Question: at which pressure does the mean nearest-neighbour distance of AlCo (CsCl type) reach 2.426 Å, within 0.002 Å? Answered by calculations with MS2 in GPAW 26.7.0. Only the following settings are open for runs: 0, 3, 6 and 9 GPa.

Starting at 0 GPa, the result is 2.449 Å. With the value too high, 6 GPa is taken next, since pressure usually brings the atoms closer together. Obtained: 2.426 Å. That meets the target 2.426 Å within tolerance. Search stopped after two runs.